Which of 10 crystals that contain cobalt has a density of 7.5 g/cm³, within 0.2 g/cm³? The density is calculated for one candidate at a time, with PBEsol in CP2K 2026.2. The table below gives the mean atomic mass of each candidate, which is already known.

| candidate | mean atomic mass (u) |
|---|---|
| LuCo4P2 (P4_2/mnm) | 67.52 |
| CoSi (P2_13) | 43.51 |
| CoSi (CsCl type) | 43.51 |
| Co3PtSi2Ge2 (Pm) | 71.66 |
| Co2AuSn (P4/mmm) | 108.39 |
| CoNi2RuSi8 (R-3m) | 41.84 |
| CoNiSi4 (R-3m) | 38.33 |
| NbCoSi (P-62m) | 59.97 |
| CoPdSi2 (Pmc2_1) | 55.38 |
| CoAuSn2 (P3m1) | 123.33 |

Earlier results for crystals that contain cobalt show a trend. Those with a higher mean atomic mass mostly have a higher density. We use this to guide the choice.

First, CoAuSn2 is calculated. The result is 10.3 g/cm³. The value exceeds the target. Co3PtSi2Ge2, whose mean atomic mass is lower at 71.66 u, is calculated next. It gives 9.1 g/cm³. Since the value is too high, we move to a lower mean atomic mass. The candidate is CoPdSi2 (55.38 u), which gives 7.1 g/cm³. A straight line through the last two results puts the target at a mean atomic mass of about 58.64 u. Of the candidates left, NbCoSi comes nearest, with 59.97 u. It gives 7.6 g/cm³. This crystal is the one we looked for. The search ends here.